Which of 13 films with (100) faces that contain oxygen had an ionisation energy of 8.948 eV, within 0.200 eV? The ionisation energy was calculated for one candidate at a time with HSE06 in the unnamed plane-wave code.

The table below shows the band gap for every candidate, taken from earlier calculations.

| candidate | crystal structure | film | band gap (eV) |
|---|---|---|---|
| LaBiTeO2(100) | I4mm | 6.1 Å | 0.708 |
| ScZrTaO6(100) | P4_2nm | 4.8 Å | 5.543 |
| LaZnPO(100) | P4/nmm | 10.0 Å | 1.682 |
| Bi2SO2(100) | Pnnm | 5.7 Å | 2.028 |
| ZnAlNO(100) | Pca2_1 | 11.0 Å | 3.014 |
| SrO2(100) | Cmcm | 10.3 Å | 3.958 |
| Sr2ZnCu2S2O2(100) | I4/mmm | 4.0 Å | 1.104 |
| Pb3O4(100) | Pbam | 13.6 Å | 2.291 |
| Ca2PtO4(100) | Pbam | 8.6 Å | 1.454 |
| Ba2ZrO4(100) | I4/mmm | 8.3 Å | 3.796 |
| TeO2(100) | P2_12_12_1 | 8.6 Å | 3.759 |
| Ga2O3(100) | Pbcn | 3.7 Å | 3.517 |
| Sr3SiO(100) | Pnma | 14.1 Å | 0.422 |

This rule held for films with (100) faces that contain oxygen in earlier results: those with a larger band gap mostly had a higher ionisation energy. It shaped the order of the search.

The search began with Pb3O4(100), which gave 6.603 eV. Too low, and the search moved to a larger band gap, choosing SrO2(100) (3.958 eV), which gave 5.038 eV. SrO2(100) went against the rule of thumb and moved the result away from the target. Other factors besides the band gap were at work, and the search continued. Since the value was below the target, ScZrTaO6(100) was tried next, with a larger band gap of 5.543 eV. The result was 8.819 eV. This was the crystal in question, since its value lay within the tolerance of the target.